Selection among point defects in crystals that contain silicon by substitution energy

Among 11 point defects in crystals that contain silicon, a crystal is sought whose substitution energy is -0.5 eV ± 0.1 eV. Candidates are calculated one by one with PBE in GPAW.

Earlier calculations give the following values of change in volume per atom for the candidates.

| candidate | crystal structure | defect | change in volume (%) |
|---|---|---|---|
| Si2GeC | Pmm2 | Ga-doped, cell of 32 atoms | -0.5 |
| Si4GeC3 | P-43m | Al-doped, cell of 32 atoms | 0.5 |
| NbSiAs | P4/nmm | Cu-doped, cell of 24 atoms | -0.2 |
| AlW2Si3 | P4mm | Sn-doped, cell of 24 atoms | 2.6 |
| Co4SiGe3 | R3 | Bi-doped, cell of 32 atoms | 4.1 |
| Co3NiSi8 | Pmmm | Fe-doped, cell of 24 atoms | 0.2 |
| SiC | P3m1 | Bi-doped, cell of 40 atoms | 3.3 |
| BaSi2 | CdI2 type | La-doped, cell of 27 atoms | -2.1 |
| ScVSi2S2 | P4mm | Ti-doped, cell of 24 atoms | 1.0 |
| Cu2HgSiSe4 | I-4 | Ge-doped, cell of 32 atoms | 0.9 |
| W3Si5Ge | Fmm2 | Ga-doped, cell of 27 atoms | 0.7 |

The choice is guided by earlier results for point defects in crystals that contain silicon, in which a larger change in volume per atom was mostly accompanied by a higher substitution energy. Run 1: Al-doped Si4GeC3, 0.3 eV. Too high. Next: Cu-doped NbSiAs, with a smaller change in volume per atom (-0.2 %). Result: 1.0 eV. The result for Cu-doped NbSiAs moved away from the target, contrary to the rule of thumb, so the change in volume per atom does not determine the outcome alone. The search continues. Since the value lies above the target, La-doped BaSi2 is chosen for its smaller change in volume per atom of -2.1 %. It yields -0.5 eV. The tolerance is met, and this crystal is the one looked for. The search took three runs.